Which of 12 chlorine-doped crystals that contain oxygen has a substitution energy of 2.41 eV, to within 0.10 eV? Calculations with MACE-MPA-0 in MACE, one candidate at a time, answer this.

The distance to the site's neighbours of each candidate is already known from earlier calculations and is listed below.

```
candidate  crystal structure                      defect  mean distance to neighbours (Å)
HfSO                   P2_13  Cl-doped, cell of 24 atoms                             2.90
NaLaSeO                  R3m  Cl-doped, cell of 52 atoms                             2.94
AlInCu2O4               P2/m  Cl-doped, cell of 32 atoms                             2.53
RbTlO                 P4/nmm  Cl-doped, cell of 24 atoms                             2.89
RhIr3O8                 Cmmm  Cl-doped, cell of 24 atoms                             2.21
Cu7AgO4                 P2/m  Cl-doped, cell of 24 atoms                             2.50
ZrSO                   P2_13  Cl-doped, cell of 24 atoms                             2.93
PbO2                  rutile  Cl-doped, cell of 24 atoms                             2.64
CsOs2O6                Fd-3m  Cl-doped, cell of 36 atoms                             2.42
CuO                 wurtzite  Cl-doped, cell of 36 atoms                             2.39
ScAl2InO6              P-3m1  Cl-doped, cell of 40 atoms                             2.24
La2CuO4               I4/mmm  Cl-doped, cell of 35 atoms                             2.71
```

In earlier work on chlorine-doped crystals that contain oxygen, the substitution energy has generally been lower where the distance to the site's neighbours is larger, so we pick candidates with that in mind. Starting with Cl-doped NaLaSeO, the result is −0.92 eV. The value falls short of the target, which points to a smaller distance to the site's neighbours. The next candidate is Cl-doped CuO, with 2.39 Å, giving 0.37 eV. The result is too low. Choosing a smaller distance to the site's neighbours, we take Cl-doped RhIr3O8, whose distance to the site's neighbours is 2.21 Å, and get 2.36 eV. That matches the target of 2.41 eV, and the search stops after three runs.